# Search over biaxial strain in the (0001) plane for a target mean nearest-neighbour distance of PtSe2 (CdI2 type)

This search looks for the biaxial strain in the (0001) plane that gives PtSe2 (CdI2 type) a mean nearest-neighbour distance of 2.5401 Å ± 0.0010 Å. The runs are made with PBE+D3(BJ) in VASP. Results can be obtained at 0, +0.8, +1.6 and +2.4 % only.

The first run is at 0 % and gives 2.5260 Å. So far the value is too low. It is known that stretching a crystal usually moves its atoms apart. This points to +0.8 % as the next setting. The result is 2.5327 Å. A linear estimate from the last two runs puts the target at about +1.68 %. The closest setting on offer is +1.6 %. It gives 2.5398 Å. This lies within the tolerance. The search ends after three runs.